The search covers 13 crystals that contain silicon. Target: a mean nearest-neighbour distance of 2.58 Å, within 0.04 Å. Each run is one PBE calculation in VASP 6.6.1 for one candidate.

We already have the mean atomic mass for all candidates. They are listed here.

\begin{tabular}{lrr}
\hline
candidate & structure & mean atomic mass (u) \\
\hline
SiGe9 & I-4m2 & 68.2 \\
WSiGeO6 & P2 & 42.3 \\
ScTaSi2O8 & I-4m2 & 34.2 \\
Co4PdSi10 & I4/mmm & 41.5 \\
Si5Sn2C & Cm & 48.7 \\
Si7GeSn3C3 & Cm & 47.2 \\
Si6C & R3m & 25.8 \\
Sr3LaSi8 & R32 & 52.2 \\
Si5PbN8 & I-4 & 32.8 \\
ZrHfSi2 & Cmmm & 81.5 \\
TiSiGe & P2 & 49.5 \\
ZrTaSi2 & Pmc2\_1 & 82.1 \\
LaPt2SiGe & P4/nmm & 126.0 \\
\hline
\end{tabular}

Among crystals that contain silicon, earlier results link mean atomic mass and mean nearest-neighbour distance: those with a higher mean atomic mass mostly have a larger mean nearest-neighbour distance. This helps us pick.

For Si5Sn2C, the first candidate, the mean nearest-neighbour distance is 2.20 Å. Too low. We move to a higher mean atomic mass and pick ZrTaSi2, whose mean atomic mass is 82.1 u. This gives 2.55 Å. The target of 2.58 Å is met by ZrTaSi2, with 2.55 Å.